The biaxial strain in the (001) plane at which BaSrTiSnO6 (F-43m) reaches a target density

We search for the biaxial strain in the (001) plane that sets the density of BaSrTiSnO6 (F-43m) to 6.47 g/cm³ within 0.03 g/cm³. Each run uses LDA in VASP 6.6.1. Calculations are available only at -4.5, -3, -1.5 and 0 %.

We begin with -3 %, which gives 6.65 g/cm³. The result to date is too high. The next step follows from the fact that stretching a crystal usually lowers its density. Setting -1.5 % gives 6.52 g/cm³. The previous step helped but did not reach the target. We extend to 0 %, which gives 6.39 g/cm³. The target of 6.47 g/cm³ lies between the results for -1.5 % and 0 %. These are neighbouring settings. Neither result lies within the tolerance. The closest is -1.5 %, with 6.52 g/cm³. Linear interpolation reaches the target at about -0.9 %.